Finding a crystal with a target minimum direct gap among crystals that contain tellurium

Which of 16 crystals that contain tellurium has a minimum direct gap of 1.93 eV, within 0.10 eV? We calculate the minimum direct gap of one candidate at a time with AM05 in VASP. The atomic positions and cell shapes are relaxed beforehand with r2SCAN.

The following table gives the known mean atomic mass of each candidate.

| candidate | structure | mean atomic mass (u) |
|---|---|---|
| TlAgTe | Pnma | 146.6 |
| Ag2SiTe3 | Cmc2_1 | 104.4 |
| Cd3Te2S | Cm | 104.1 |
| TeO2 | P2_12_12_1 | 53.2 |
| Cd4Te3S | Cm | 108.1 |
| ScAlCdTe2S2 | C2 | 72.0 |
| Mg4Te3S | Cm | 64.0 |
| WTeO6 | Cmmm | 50.9 |
| MgPb2TeO6 | Fm-3m | 66.2 |
| Zn4Te3S | Cm | 84.5 |
| ZnCd5Te4Se2 | P3m1 | 108.0 |
| LiPTeO6 | Imma | 29.1 |
| LiTaTeO6 | Imma | 45.7 |
| MgCd5Te4Se2 | P3m1 | 104.6 |
| AlGaCdTe2S2 | C2 | 75.5 |
| BeCd5Te4Se2 | P3m1 | 103.3 |

Earlier data on crystals that contain tellurium suggest that the mean atomic mass and the minimum direct gap move apart: a higher mean atomic mass mostly comes with a smaller minimum direct gap. The choice of candidates follows this.

We begin with ScAlCdTe2S2, which gives 1.77 eV. Since the value lies below the target, we choose Mg4Te3S for its lower mean atomic mass, 64.0 u. Its result is 1.91 eV. With that, the search finds its crystal and ends.